This section determines, by PBE calculations in VASP, the biaxial strain in the (001) plane that brings the density of MgO (Pm-3n) to 2.285 g/cm³ with a tolerance of 0.005 g/cm³. Runs may be carried out at -3, -2, -1 and 0 %, and at no other settings.

At 0 %, the starting point, the result is 2.254 g/cm³. The value so far is too low. Since stretching a crystal usually lowers its density, the next setting lies on the side this indicates, and -1 % gives 2.287 g/cm³. That lies within tolerance of the target of 2.285 g/cm³, and the search stops after two runs.